At which biaxial strain in the (001) plane does the mean nearest-neighbour distance of HfTaSe4 (C2/m) reach 2.6094 Å, within 0.0006 Å? I answer this with PBE+D3(BJ) calculations in VASP 6.6.1. Only the settings -3, -2, -1 and 0 % can be calculated here.

I start at 0 %, which gives 2.6130 Å. The value so far is too high. Since stretching a crystal usually moves its atoms apart, I moved to -1 %, which gave 2.6097 Å. This falls within the tolerance, so I ended the search.